# Identifying a crystal with a specified ionisation energy among films that contain mercury

The aim of this search is to find which of 11 films that contain mercury has an ionisation energy of 6.5 eV, within 0.1 eV. The ionisation energy is calculated for one candidate at a time with HSE06@PBE in GPAW. Structural relaxation had been carried out in advance with PBEsol, and the resulting geometries were used as given. The band gap of each candidate is known from earlier calculations and is listed below.

| candidate | crystal structure | film | band gap (eV) |
|---|---|---|---|
| Hg5Te3Se2(110) | – | 12 Å, Se at the surface | 0.72 |
| Be2CdHgS4(11-20) | P3m1 | 9.3 Å | 2.56 |
| Mg2HgSi3N6(110) | – | 10 Å, Hg at the surface | 3.36 |
| Na4HgP2(11-20) | R-3m | 7.5 Å | 1.12 |
| CsHgSe(001) | – | 7 Å, Cs at the surface | 1.59 |
| CdHgS2(100) | Pmn2_1 | 4.2 Å | 2.78 |
| Hg5Te3S2(110) | – | 12 Å, S at the surface | 0.48 |
| Zn2HgTe2Se(100) | Imm2 | 8.6 Å | 1.94 |
| RbHgSe(001) | – | 7 Å, Rb at the surface | 1.53 |
| ZnHgS2(11-20) | P3m1 | 3.9 Å | 3.24 |
| Cd2HgF6(100) | Immm | 7.7 Å | 4.13 |

The choice among the candidates draws on earlier results for films that contain mercury, in which those with a larger band gap mostly also have a higher ionisation energy.

The search started from Cd2HgF6(100), for which the calculated ionisation energy is 8.9 eV. The last result is too high, so a crystal with a smaller band gap was taken next: Be2CdHgS4(11-20), with a band gap of 2.56 eV. It gave 6.2 eV. Joining the last two results by a straight line gives a band gap of about 2.73 eV for the target. Among those left, CdHgS2(100) (2.78 eV) is nearest, and its result was 6.5 eV. This crystal is therefore the one sought, and the search is concluded after three runs.